We want to find the biaxial strain in the (0001) plane at which Ca6MgTl (R-3m) has a density of 2.812 g/cm³, give or take 0.010 g/cm³. The runs use SevenNet-l3i5 in SevenNet. We can run the calculation at -3, -1.5, 0, +1.5 and +3 %, and at no other setting.

At +1.5 %, the first calculation gives 2.750 g/cm³. The result so far is too low, and stretching a crystal usually lowers its density. On that basis the search continues with 0 %, which returns 2.812 g/cm³. The result lies within the tolerance, which completes the search after two runs.